Screening crystals that contain oxygen for a specified volume per atom

Sought: one of 12 crystals that contain oxygen with a volume per atom of 11.142 Å³, within 0.400 Å³. Candidates are calculated one at a time with rVV10 in the unnamed plane-wave code.

Known mean atomic mass of the candidates:

| candidate | structure | mean atomic mass (u) |
|---|---|---|
| H3C4O | P2_1/c | 8 |
| ZnCdO2 | P4/mmm | 52 |
| CrH2O2 | Cmc2_1 | 17 |
| CaCl2O4 | Ccce | 25 |
| GeSn3O4 | I4mm | 62 |
| HfSi2GeO8 | Pmm2 | 36 |
| Sr3PbO4 | Amm2 | 67 |
| Cd3Sn5O8 | P4mm | 66 |
| Mg3GeO4 | Cm | 26 |
| NbSn2BiO6 | Pmm2 | 64 |
| SbBr3O | C2/m | 75 |
| TiV3O8 | P2/m | 27 |

Earlier results for crystals that contain oxygen show that a higher mean atomic mass mostly goes with a larger volume per atom. This guides the choice of candidates.

First candidate: TiV3O8. Its volume per atom comes out as 10.249 Å³.

The result lies below the target, so HfSi2GeO8 is tried next, as its mean atomic mass is higher (36 u). It gives 10.767 Å³.

The result is within the tolerance. This crystal is the one sought, found after two runs.